Goal: among 12 crystals of space group C2/m, a crystal with a mean nearest-neighbour distance of 2.3713 Å (within 0.0500 Å). Each candidate was run singly with PET-OMat-S in UPET. Before the runs, the mean atomic mass of all candidates was available, as follows.

| candidate | mean atomic mass (u) |
|---|---|
| AlInCu2O4 | 42 |
| Sc4AlN5 | 28 |
| Hf6TaSi7 | 103 |
| CoIr2Ru3 | 124 |
| Na2LiCo3O6 | 27 |
| Co2IrRu | 103 |
| Pb7Te6Se | 164 |
| NbW7 | 172 |
| Pb2TeSe | 155 |
| Ta3Se4 | 123 |
| SrZrC4 | 38 |
| NiWSi4 | 59 |

Guide for the choice: in earlier results for crystals of space group C2/m, those with a higher mean atomic mass mostly also had a larger mean nearest-neighbour distance.

First candidate: CoIr2Ru3. Its mean nearest-neighbour distance came out as 2.6295 Å. Result too high. Moved to a lower mean atomic mass with Hf6TaSi7 (103 u): 2.6442 Å. For Hf6TaSi7, the result moved away from the target, against the expected trend. The mean atomic mass alone did not settle it. The search was continued. Since the value was too high, the next candidate needed a lower mean atomic mass. NiWSi4, at 59 u, was run and gave 2.3679 Å. Its result lay within the tolerance, so this was the crystal looked for. The search ended after three runs.